Question: at which biaxial strain in its plane does the mean nearest-neighbour distance of PtSn2Se5S (single layer) reach 2.566 Å, within 0.002 Å? We answer it with calculations using PBEsol in VASP. The available settings are 0, +1.5, +3 and +4.5 %. There are no runs at any other setting.

The first calculation, at 0 %, yields 2.552 Å. Current value: too low. The physics says that stretching a crystal usually moves its atoms apart, so the next setting is +1.5 %, and it yields 2.566 Å. That meets the target of 2.566 Å within the tolerance, which ends the search.